# Selecting among crystals of space group Pmm2 that contain selenium by volume per atom

We look among 9 crystals of space group Pmm2 that contain selenium for one with a volume per atom of 19.36 Å³, to within 0.30 Å³. Each candidate is calculated separately with PBE+D3(BJ) in GPAW 26.7.0. For each candidate the mean atomic mass is known in advance. The values are as follows.

```
candidate    mean atomic mass (u)
ZnCdTeSe                    96.09
Nb2WSnSe4S4                 77.71
ZrGe2SnSe8                  82.25
CdHgTeSe                   129.89
NbWMo2Se8                   91.70
ReMo3Se8                    92.15
NbWSe2S2                    83.13
HfWMo2Se8                   98.83
Mo3SnSe4S4                  70.89
```

Earlier results for crystals of space group Pmm2 that contain selenium show that those with a higher mean atomic mass mostly have a larger volume per atom. We use this to guide the choice of the next candidate. The first candidate is HfWMo2Se8, and its volume per atom comes out at 20.60 Å³. To bring the value down toward the target, we try a lower mean atomic mass. ReMo3Se8, at 92.15 u, gives 19.55 Å³. This crystal falls within the tolerance of the target, so the search ends with it.